Question: at which pressure does the band gap of ZrHfGe2O8 (Pmm2) reach 1.326 eV, within 0.010 eV? The answer is obtained from PBE+D3(BJ) calculations in VASP 6.6.1. Calculations are available only at 0, 2, 4 and 8 GPa.

The search begins at 0 GPa with a result of 1.082 eV. The value from the first run, taken at the outermost setting, was too low. This left one side of the range open, and 4 GPa was tried next, with the result 1.209 eV. The straight line through the previous two results meets the target at roughly 7.7 GPa, so the next run is at 8 GPa, the closest setting available. It gives 1.331 eV. This is within the tolerance of the target, and the search ends.